Finding the share of P replaced by Sb at which GaAlP2 (Cm) reaches a target bulk modulus

At which share of P replaced by Sb does the bulk modulus of GaAlP2 (Cm) reach 62.41 GPa, within 1.00 GPa? Calculations with PET-OMAD-S in UPET answer this. Runs can only be done at 33.3, 50, 83.3 and 100 %. Nothing in between is available.

A first run at 83.3 % gives a value of 52.91 GPa. With the value too low and no trend from one run, the next calculation at 50 % gives 62.20 GPa. This meets the tolerance, which ends the search after two runs.